Of 17 crystals that contain magnesium, one is sought whose longitudinal speed of sound comes to 4.4 km/s, within 0.1 km/s. Each candidate is calculated in turn with SevenNet-l3i5 in SevenNet 0.13.0.

The table gives the volume per atom of the candidates, known from earlier calculations.

<table>
<tr><th>candidate</th><th>volume per atom (Å³)</th></tr>
<tr><td>MgCdPb2N4 (I-4)</td><td>16.59</td></tr>
<tr><td>MgZnCd2O4 (Amm2)</td><td>14.55</td></tr>
<tr><td>Mg2ZnCdO4 (P4/mmm)</td><td>11.05</td></tr>
<tr><td>K2Mg2SbAs (Imma)</td><td>30.46</td></tr>
<tr><td>MgAl2O4 (spinel)</td><td>9.74</td></tr>
<tr><td>MgAgF3 (cubic perovskite)</td><td>12.67</td></tr>
<tr><td>Mg2Bi (I4/mmm)</td><td>25.73</td></tr>
<tr><td>Mg4Hg2TeSe5 (P3m1)</td><td>29.35</td></tr>
<tr><td>Mg3Se2S (Imm2)</td><td>25.61</td></tr>
<tr><td>Mg2SiSnO6 (Cm)</td><td>12.12</td></tr>
<tr><td>MgCd3O4 (Pm-3m)</td><td>12.91</td></tr>
<tr><td>Sr3MgO (Pm-3m)</td><td>31.08</td></tr>
<tr><td>MgZnF4 (I4_1md)</td><td>11.77</td></tr>
<tr><td>MgZnO2 (Cm)</td><td>12.33</td></tr>
<tr><td>Mg2ZnCdO4 (P4mm)</td><td>11.05</td></tr>
<tr><td>MgGaInS4 (R3m)</td><td>22.11</td></tr>
<tr><td>Mg4GeSn (P4/mmm)</td><td>24.22</td></tr>
</table>

Earlier results for crystals that contain magnesium show that those with a larger volume per atom mostly have a lower longitudinal speed of sound. This guides the choice among the candidates.

1. Starting with Mg2SiSnO6, the result is 6.0 km/s.
2. To lower the result, a crystal with a larger volume per atom is taken: MgGaInS4 (22.11 Å³). Its result is 4.9 km/s.
3. A straight line through the two latest results gives about 26.65 Å³ for the volume per atom. The nearest candidate left, Mg2Bi at 25.73 Å³, gives 3.1 km/s.
4. Drawing a straight line through the last two results gives a volume per atom of about 23.12 Å³. Mg4GeSn, with 24.22 Å³, lies nearest and yields 4.5 km/s.

This crystal meets the target of 4.4 km/s within the tolerance and is the one that was looked for.